# Biaxial strain in the (001) plane required for a target in-plane stress in Ta2O5 (Cmmm)

This entry documents a search for the biaxial strain in the (001) plane at which Ta2O5 (Cmmm) attains an in-plane stress of 5.37 GPa (tolerance 1.00 GPa), using LDA in VASP 6.6.1. The search is restricted to the computed settings, namely -1.6, -0.8, +0.8 and +1.6 %.

The search begins at +1.6 %, where the result is 9.14 GPa. As more stretching needs more tensile stress, and the value obtained so far was too high, the search continued with -0.8 %. The result was -5.26 GPa.

A linear estimate from the last two results places the target near +0.97 %. The closest setting, +0.8 %, gives 4.79 GPa. This is within the tolerance, and the search ends here.